At what biaxial strain in the (001) plane does the mean nearest-neighbour distance of Si5GeSnC5 (Pm) reach 1.9454 Å, within 0.0010 Å? Calculations with PET-MAD-S 1.6 in UPET answer this. We may pick from -2, -1, 0, +1 and +2 %. No other setting can be run.

At +1 %, the first run gives 1.9626 Å. We know that stretching a crystal usually moves its atoms apart. The current value is too high. This points to 0 % as the next setting. The result is 1.9562 Å. By a straight line through the last two points, the target lies at about -1.7 %. The run at -2 %, the nearest setting, gives 1.9427 Å. One side of the target is at -2 %, the other at 0 %. The run at -1 %, between them, gives 1.9494 Å. At this point the search stops. Neither -2 % nor -1 % is within the tolerance, although 1.9454 Å lies between their results. The two are neighbours. Closest is -2 %, with 1.9427 Å. Interpolating linearly gives about -1.6 % for the target.